## Searching among crystals that contain hydrogen for a given elastic constant C44

In this exercise we look among 9 crystals that contain hydrogen for one with an elastic constant C44 of 24 GPa, within 1 GPa. The elastic constant C44 is calculated for one candidate at a time with rev-vdW-DF2 in VASP. The table below lists the mean nearest-neighbour distance of every candidate, taken from earlier calculations.

```
candidate,structure,mean nearest-neighbour distance (Å)
SiH,P-3m1,1.50
MnH2O2,P-3m1,1.22
CaH2O2,P-3m1,1.25
FeH2O2,P-3m1,1.21
HS,P4_12_12,1.37
Mg3H4O5,P-3m1,1.35
MgH2O2,P-3m1,1.20
Zn3H4O5,P-3m1,1.36
Cd3H4O5,P-3m1,1.43
```

Among crystals that contain hydrogen, earlier results show that the elastic constant C44 is mostly lower when the mean nearest-neighbour distance is larger, which gives us a sensible order in which to test the candidates. The first candidate is CaH2O2, and the calculation gives 13 GPa. That falls short of the target, so we move to FeH2O2, which has a smaller mean nearest-neighbour distance of 1.21 Å. The calculation gives 31 GPa. A straight line through the last two results puts the target at a mean nearest-neighbour distance of about 1.23 Å. Nearest remaining: MnH2O2 (1.22 Å), which gives 24 GPa. This matches the target of 24 GPa, so the search stops after three runs.